### Share of Se replaced by S as a means to set the transverse speed of sound of InCuSe2 (I-42d)

At which share of Se replaced by S does the transverse speed of sound of InCuSe2 (I-42d) reach 2.185 km/s, within 0.020 km/s? We answer this with PBEsol calculations in the unnamed plane-wave code. Calculations are available only at 0, 25, 50, 75 and 100 %.

We begin at 0 % and obtain 1.981 km/s. The first run, at an extreme setting, gave a value too low, so only settings on one side remain. 25 % is next and gives 2.056 km/s. The last two results, joined by a straight line, meet the target near 68 %. At 75 %, the closest available setting, the value is 2.237 km/s. A linear estimate from the last two runs points to about 61 %. We run the nearest setting, 50 %, and obtain 2.142 km/s. No setting meets the target of 2.185 km/s. It lies between the results for the neighbours 50 % and 75 %, both outside tolerance. 50 % comes closest, at 2.142 km/s, and a straight line between the two gives about 61 %.

The following table collects all runs above, in order of execution.

```
share replaced (%)  transverse speed of sound (km/s)
0                                              1.981
25                                             2.056
75                                             2.237
50                                             2.142
```